Among 11 films that contain gallium, I searched for one with an ionisation energy of 5.11 eV, within 0.03 eV. The calculations used r2SCAN in VASP, one candidate per run. I looked up the mean nearest-neighbour distance for each candidate in earlier calculations. The table below lists them.

```
candidate          crystal structure    film  mean nearest-neighbour distance (Å)
AlGaSbAs(11-20)                 P3m1   8.4 Å                               2.4796
GaIn2P3(010)                    Imm2   6.1 Å                               2.4461
Ga2InSbAs2(11-20)               P3m1   6.4 Å                               2.5277
Ga5Sb2As2P(11-20)                R3m   4.1 Å                               2.4308
GaAs(001)                       Pa-3   3.5 Å                               2.3963
Ga2O3(0001)                     R-3c  11.2 Å                               1.8870
GaCuS2(110)                    I-42d   7.5 Å                               2.2306
Al2GaAsP2(010)                  Imm2   5.9 Å                               2.3610
GaAgSe2(110)                   I-42d   6.3 Å                               2.4132
GaAlP2(11-20)                   P3m1   9.6 Å                               2.3301
GaB2N3(100)                     Imm2   5.4 Å                               1.5573
```

The choice was guided by earlier results for films that contain gallium. In those, a larger mean nearest-neighbour distance mostly came with a lower ionisation energy. Ga2O3(0001) came first. Its ionisation energy is 6.98 eV. The value is too high. Next came Ga2InSbAs2(11-20), with a larger mean nearest-neighbour distance of 2.5277 Å. That gives 5.13 eV. So this is the crystal that meets 5.11 eV.